The goal is a density of 4.535 g/cm³ for Li2Fe3TeO8 (P6_3mc), give or take 0.010 g/cm³. The question is what biaxial strain in the (0001) plane gets there. We use MACE-MPA-0 calculations in MACE 0.3.16 to find out. Runs were possible at a fixed set of settings only. These were 0, +1.5, +3 and +4.5 %.

A first calculation at 0 % gives 4.624 g/cm³.
The current value is too high. Here the physics helps, since stretching a crystal usually lowers its density. The next setting is therefore +3 %. It gives 4.457 g/cm³.
A linear estimate from the last two results points to about +1.6 %. We run the closest setting, +1.5 %, and get 4.537 g/cm³.
The value is within the tolerance. No further runs are needed.